The task is to find a crystal with a maximum zone-centre phonon frequency without LO shift of 376.8 cm⁻¹, within 20.0 cm⁻¹. There are 8 crystals of space group P4mm that contain oxygen to choose from. We calculate them one by one with MACE-MPA-0 in MACE 0.3.16.

Each candidate's mean atomic mass is known in advance. It is listed below.

```
candidate,mean atomic mass (u)
KNbSO2,39
HfTi2Pb3O9,69
NaZr2BiO6,51
InBiO2,89
BaSrPb2O6,74
BaYCuRuO5,52
WSeO6,45
Ge2Sn2TeO,88
```

For crystals of space group P4mm that contain oxygen, earlier results link mean atomic mass and maximum zone-centre phonon frequency without LO shift. Where the mean atomic mass is higher, the maximum zone-centre phonon frequency without LO shift is mostly lower. This helps us pick candidates.

The first candidate is BaSrPb2O6. Its maximum zone-centre phonon frequency without LO shift comes out as 590.6 cm⁻¹. This is too high. So we pick a crystal with a higher mean atomic mass: InBiO2, with 89 u. It gives 373.6 cm⁻¹. So this is the crystal we were looking for.